# Finding a target strain normal to the plane for AlCoRuSn (P4mm) by varying the biaxial strain in the (001) plane

Here we search for the biaxial strain in the (001) plane that gives AlCoRuSn (P4mm) a strain normal to the plane of 0.7 %, with a tolerance of 0.2 %, by running PBEsol calculations in VASP 6.6.1. Runs are available at -2, -1, +1 and +2 % and at no other settings.

The first run, at -2 %, gives 1.7 %.

The value so far is too high. We know that a crystal that is stretched in a plane usually gets thinner across it, so the next setting to try is -1 %. It gives 0.8 %.

This is within the tolerance of the target, so the search ends here after two runs.